To locate the biaxial strain in the (0001) plane giving a volume per atom of 10.528 Å³ (within 0.030 Å³) for Fe5Si3 (P6_3/mcm), a series of PBEsol calculations was run in VASP. The grid of settings comprised -3.6, -2.4, -1.2 and 0 % only.

At 0 %, the initial calculation yielded 10.956 Å³.

Because stretching a crystal usually gives it more volume, and the result up to that point was too high, -1.2 % was chosen next. It gave 10.769 Å³.

The straight line through the previous two runs crossed the target at about -2.7 %. At -2.4 %, the setting nearest to this, the value was 10.598 Å³.

The value had moved towards the target without reaching it, so the search continued in the same direction at -3.6 %, giving 10.466 Å³.

Between -3.6 % and -2.4 %, two adjacent settings, the results enclosed the target of 10.528 Å³, but neither came within the tolerance. The closer of the two was -3.6 %, which gave 10.466 Å³. By linear interpolation, the target would be reached at about -3.0 %.